How to set the pressure so that H3SeC4 (P2_1/c) reaches a chosen change in volume per atom

At what pressure does H3SeC4 (P2_1/c) reach a change in volume per atom of -13.857 %, to within 0.500 %? Calculations with rVV10 in the unnamed code can settle this. For this one, runs can be done at 1, 2, 3 and 4 GPa and nowhere in between.

At 4 GPa the result is -15.327 %. The first run already used the setting at the end of the range, and the value came out too low. That leaves only the settings on one side to try, so the next run was 2 GPa. It gave -9.920 %.

The linear estimate through the last two runs is about 3.5 GPa. Running the nearest setting, 3 GPa, gives -12.909 %. No setting hits the target. The neighbouring settings 3 GPa and 4 GPa give results on either side of -13.857 %, but neither is within the tolerance. The closer one is 3 GPa, with -12.909 %. A straight line between the two results reaches -13.857 % at about 3.4 GPa.